The question is which of 11 crystals of four elements has a mean nearest-neighbour distance of 2.2237 Å, within 0.0200 Å. The mean nearest-neighbour distance is calculated with PBE in the unnamed code, one candidate after the other. Known mean atomic mass of each candidate:

\begin{tabular}{lr}
\hline
candidate & mean atomic mass (u) \\
\hline
Fe3CoAuPd (Amm2) & 88 \\
Ba2Al4AsP3 (P2\_1) & 55 \\
Zn5TeSe3S (Imm2) & 72 \\
Mn2Rh2SbAs3 (Pm) & 83 \\
InGeBiSe4 (I-4m2) & 102 \\
Al3Ga4InAs8 (P3m1) & 67 \\
Li2TiCoO4 (Cm) & 23 \\
Co3PdSi2Ge2 (Pm) & 61 \\
MgCd2CuO4 (P3m1) & 47 \\
AlGa7P6N2 (R3m) & 46 \\
K4TaSbO6 (P3) & 46 \\
\hline
\end{tabular}

The search relies on a rule for crystals of four elements. From earlier results, those with a higher mean atomic mass mostly show a larger mean nearest-neighbour distance.

First candidate: Al3Ga4InAs8. Result: 2.4917 Å.

Above the target, so we move to a lower mean atomic mass. AlGa7P6N2 has 46 u and gives 2.2233 Å.

AlGa7P6N2 meets the target of 2.2237 Å, with 2.2233 Å. The search took two runs.